We seek the biaxial strain in the (10-10) plane at which the mean nearest-neighbour distance of Zr5CN4 (R-3m) equals 2.2694 Å to within 0.0005 Å. The calculations use PBEsol as implemented in Quantum ESPRESSO 7.5. Runs are limited to -0.8, 0, +0.8 and +1.6 %, and no intermediate settings are available.

Starting at 0 %, we obtain 2.2798 Å. Physically, stretching a crystal usually moves its atoms apart. As the value so far is too high, the next run was made with −0.8 %, which yields 2.2694 Å. With this, the target of 2.2694 Å is met within the tolerance, and the search stops here.